**Searching crystals of two elements for a target Debye temperature**

We are looking among 14 crystals of two elements for one with a Debye temperature of 557.3 K, give or take 10.0 K. Candidates are calculated one by one with PBEsol in GPAW. Earlier calculations give the following mean nearest-neighbour distance for each candidate.

```
candidate   structure  mean nearest-neighbour distance (Å)
GaP          wurtzite                                2.372
Ag3As      Cu3Au type                                2.887
MoO3           P4/nmm                                1.792
SiO2           P3_221                                1.630
CaHg        CsCl type                                3.229
CoSi            P2_13                                2.305
WSi2           P6_222                                2.565
VFe         CsCl type                                2.468
MoP           WC type                                2.440
GeS         rock salt                                2.665
Ge7C             P3m1                                2.287
TiCu        CsCl type                                2.633
ZnSe        rock salt                                2.634
AlCu3      Cu3Au type                                2.578
```

For crystals of two elements, earlier results point to a trend: as the mean nearest-neighbour distance goes up, the Debye temperature mostly goes down. So a larger mean nearest-neighbour distance suggests a lower Debye temperature, and we pick accordingly.

We start with MoP. Its Debye temperature is 601.5 K. The result is above target, so a larger mean nearest-neighbour distance is called for. WSi2 has 2.565 Å and comes out at 552.6 K. This is the crystal we were looking for, so the search stops after two runs.